Which of the crystals of space group P1 that contain selenium has the required band gap

This search covers 9 crystals of space group P1 that contain selenium. The goal is a band gap of 1.48 eV within 0.03 eV, and candidates are calculated one after another using LDA in GPAW. Keep in mind that the geometries come from an earlier relaxation with r2SCAN+D3(BJ). The candidates and their known mean atomic mass are listed below.

```
candidate   mean atomic mass (u)
GeSnSe2S2                   68.9
In4Se3S                     91.0
In4SeS3                     79.3
GeSn3Se4S4                  72.7
HfW2MoSe8                  106.2
H2SeO3                      21.5
P8TeSe11                    62.2
P8Se11S                     57.4
Ge3SnSe4S4                  65.1
```

Among crystals of space group P1 that contain selenium, a higher mean atomic mass has mostly gone with a smaller band gap in earlier results, and this guides which candidate to try next.

The calculation for GeSnSe2S2, our first candidate, returns 1.36 eV. Since the value is too low, the next choice is Ge3SnSe4S4, whose mean atomic mass of 65.1 u is lower. It yields 1.34 eV. Ge3SnSe4S4 went the wrong way, contrary to the rule of thumb. Clearly the mean atomic mass does not decide everything here, and we carry on. Since the value is too low, the next choice is P8TeSe11, whose mean atomic mass of 62.2 u is lower. It yields 1.48 eV. That meets the requirement, and this crystal is the one the search was after. The search took three runs.